Among 8 crystals that contain iridium, a crystal is sought whose volume per atom is 13.83 Å³, within 0.20 Å³. Each candidate is calculated in turn with r2SCAN, using VASP. The following table lists the mean atomic mass of each candidate, which is already known.

```
candidate	mean atomic mass (u)
TiIrSi2 (Pmc2_1)	74.06
Co3IrSi4 (R3)	60.17
IrSb3 (Im-3)	139.38
IrRuO4 (P2_1/c)	59.55
CdIr4 (R-3m)	176.26
Pt7IrSi8 (Pm)	111.40
CoIr2Si6 (Immm)	67.99
BaIrO3 (cubic perovskite)	75.51
```

Within crystals that contain iridium, earlier data show that crystals with a higher mean atomic mass mostly also have a larger volume per atom. This is used to direct the search.

Starting with IrSb3, the result is 25.36 Å³. The result exceeds the target, so the search turns to a lower mean atomic mass. With IrRuO4, whose mean atomic mass is 59.55 u, the value is 9.64 Å³. Drawing a straight line through the two latest results gives a mean atomic mass of about 80.83 u. BaIrO3, with 75.51 u, is closest among those left and yields 13.18 Å³. Since the result is too low, Pt7IrSi8 is chosen next for its higher mean atomic mass of 111.40 u. The result is 14.95 Å³. Status: no match. Wanted mean atomic mass: between 75.51 u and 111.40 u, as inferred from the results so far and the search rule. Untried candidates in that range: none. Closest result: BaIrO3, 13.18 Å³.